We sought the biaxial strain in the (0001) plane at which the minimum direct gap of Si3Ge (P3m1) reaches 0.96 eV, within 0.02 eV. The minimum direct gap was calculated with PBE in GPAW. Only -3, -2, -1 and 0 % are available as settings for the runs.

The run at 0 % gives 0.61 eV.

An extreme setting was tried first. It gave a value that was too low, which left settings on one side only. The second run, with −2 %, gave 0.89 eV.

We went further in the same direction, to −3 %. This gives 0.97 eV.

This is within the tolerance, and the search ends.

The table below lists all runs in the order in which they were made.

| strain (%) | minimum direct gap (eV) |
|---|---|
| 0 | 0.61 |
| −2 | 0.89 |
| −3 | 0.97 |